### Finding a crystal with a wanted density of states near the Fermi level among crystals that contain barium

There are 11 crystals that contain barium to choose from, and the one wanted has a density of states near the Fermi level of 0.209 states/eV per atom, to within 0.010 states/eV per atom. Its density of states near the Fermi level is found by calculations with LDA (VWN) in FLEUR, done for one candidate after another. For the relaxation of the crystal structures, PBEsol was used, a different method from the one behind these values.

Each candidate's mean atomic mass is known in advance and appears in the table below.

| candidate | mean atomic mass (u) |
|---|---|
| BaBi3 (Cu3Au type) | 191.1 |
| BaPbO3 (R3m) | 78.5 |
| BaMn2As2 (I4/mmm) | 79.4 |
| BaNbO3 (cubic perovskite) | 55.6 |
| BaCo2As2 (I4/mmm) | 81.0 |
| Ba2TiRuO6 (Fm-3m) | 52.0 |
| Ba2NbRuO6 (P4/mmm) | 56.5 |
| BaRu2P2 (I4/mmm) | 80.3 |
| Ba2TiNbO6 (Fm-3m) | 51.1 |
| BaPd2As2 (P4/mmm) | 100.0 |
| BaRu2As2 (I4/mmm) | 97.9 |

Previous results for crystals that contain barium indicate that the density of states near the Fermi level is mostly higher where the mean atomic mass is higher. This relation guided the search.

For the first candidate, BaCo2As2, the calculated density of states near the Fermi level is 0.982 states/eV per atom.

This is too high, so the next candidate has a lower mean atomic mass: Ba2TiRuO6, with 52.0 u. It gives 0.454 states/eV per atom.

The result lies above the target, so Ba2TiNbO6 is tried next, as its mean atomic mass is lower (51.1 u). It gives 0.214 states/eV per atom.

This matches the target of 0.209 states/eV per atom within the tolerance, so the search among the crystals ends here.